Task: determine the strain along [11-20] under uniaxial stress for which the density of Si6GeC5 (P31m) equals 3.55 g/cm³ to within 0.01 g/cm³, using r2SCAN calculations in VASP 6.6.1. The runs are restricted to -3, -1.5, 0, +1.5 and +3 %, and no other settings are available.

We start at +3 % and obtain 3.47 g/cm³. At present the value is too low. It is known that stretching a crystal usually lowers its density, so the search moves to +1.5 %. This gives 3.51 g/cm³.

A linear estimate from the last two runs puts the target near 0.0 %. We take the closest setting, 0 %, and obtain 3.55 g/cm³. This is within the tolerance of the target, so the search ends here.